Search among films with (001) faces for a target surface energy

I looked among 9 films with (001) faces for a surface energy of 1.9 J/m², within 0.1 J/m². The surface energy was calculated for one candidate after another, with r2SCAN+D4 in the unnamed plane-wave code.

For each candidate, the mean nearest-neighbour distance is already known from earlier calculations. I collect these values in the following table.

```
candidate,crystal structure,film,mean nearest-neighbour distance (Å)
Sr3SiO(001),Pnma,14.1 Å,2.641
Al2Ga2SiO8(001),C2/m,22.4 Å,1.771
In(001),fcc,9.2 Å,3.307
Sr2NF(001),Fd-3m,13.2 Å,2.554
LaSb(001),rock salt,6.5 Å,3.206
ZnSb2(001),Pa-3,9.8 Å,2.689
SrSi2(001),P4_332,6.5 Å,2.624
Al(001),fcc,10.0 Å,2.812
Th2CeO6(001),Immm,17.5 Å,2.336
```

For films with (001) faces, earlier results indicate that a larger mean nearest-neighbour distance mostly goes with a smaller value of surface energy, and I chose the candidates with this in mind.

For the first candidate, ZnSb2(001), the surface energy is 0.4 J/m². Since the result is too low, the next candidate has a smaller mean nearest-neighbour distance. I chose Al2Ga2SiO8(001) (1.771 Å), which gives 1.9 J/m². I therefore take this crystal as the answer to the search, after two runs in total.